At which biaxial strain in the (100) plane does the mean nearest-neighbour distance of HfTiGe2 (Cmmm) reach 2.6523 Å, within 0.0004 Å? Calculations with PET-MAD-S 1.6 in UPET 0.3.1 answer this. The choice is limited to 0, +0.75, +1.5 and +2.25 %, since runs are possible only there.

At +1.5 %, the first run gives 2.6489 Å.

The value so far is too low. Since stretching a crystal usually moves its atoms apart, the next setting is +2.25 %, which gives 2.6522 Å.

This meets the target of 2.6523 Å within the tolerance after two runs.